Using Stillinger-Weber in LAMMPS, we looked for the biaxial strain in the (0001) plane at which the volume per atom of GaN (wurtzite) equals 11.402 Å³ to within 0.010 Å³. Because runs can only be done at -0.5, 0, +0.5 and +1 %, the question has to be settled at one of these settings.

The search begins at 0 %, where the value is 11.483 Å³.

Our current value is too high. Physics points the way here: stretching a crystal usually gives it more volume. Following that, we moved to −0.5 % and obtained 11.407 Å³. This lies within the tolerance of the target, so the search ends here, after two runs.